Which of 9 crystals of space group C2/m has a volume per atom of 15.8 Å³, to within 0.7 Å³? The volume per atom is calculated for one candidate after another with PBE in VASP 6.6.1. The mean atomic mass is already known for each candidate and is listed below.

| candidate | mean atomic mass (u) |
|---|---|
| Hg2PdPt | 176 |
| Co2PdPtO4 | 60 |
| HfTi3O8 | 38 |
| Pb5Te4Se | 163 |
| Zn2Ga7Ni4 | 66 |
| Na2IrO3 | 48 |
| Rb2LaLuS4 | 77 |
| Dy2Ga3Fe14C2 | 64 |
| CaMn2Ni | 52 |

In earlier results for crystals of space group C2/m, mean atomic mass and volume per atom mostly rise together: a higher mean atomic mass goes with a larger volume per atom. This guides the choice.

Starting with Rb2LaLuS4, the calculation gives 28.8 Å³.

Since the result is too high, HfTi3O8 is chosen next for its lower mean atomic mass of 38 u, and it gives 11.2 Å³.

Joining the last two results by a straight line gives a mean atomic mass of about 48 u. Na2IrO3, with 48 u, is nearest among those left and yields 11.7 Å³.

Too low. Next is Zn2Ga7Ni4, whose mean atomic mass of 66 u is higher, with a result of 15.8 Å³.

The search is complete after four runs, since this crystal meets the target.